I wanted to find the thickness of a film with (0001) faces at which Ti (hcp) has a density of states near the Fermi level of 1.333 states/eV per atom (tolerance 0.010 states/eV per atom), so I ran FLEUR MaX-R8.1 with PBE at several settings. The crystal structures I started from were relaxed with LDA. Of all the settings, only 6.8, 11.3, 15.8 and 20.4 Å are open to me for runs.

The first calculation was at 15.8 Å. It came out at 1.307 states/eV per atom. Since the value was too low and one run says nothing about the direction, I checked 6.8 Å too and found 1.969 states/eV per atom.

With 6.8 Å and 15.8 Å on either side of the target, the next run was at 11.3 Å. It gave 1.337 states/eV per atom. That falls within the tolerance, so I did not need further runs. It took three runs in all.